### Pressure needed to reach a target density in NaBr (rock salt)

The task is to find the pressure at which NaBr (rock salt) has a density of 3.551 g/cm³, to within 0.030 g/cm³. The calculations use PBEsol in Quantum ESPRESSO. Calculations are available only at the following settings: 0, 2, 4 and 6 GPa.

The search starts at 0 GPa, and the value there is 3.272 g/cm³.

The value so far is too low. Since pressure raises the density, the next setting to try is 2 GPa, which gives 3.535 g/cm³. This is close enough to 3.551 g/cm³ to stop, after two runs in total.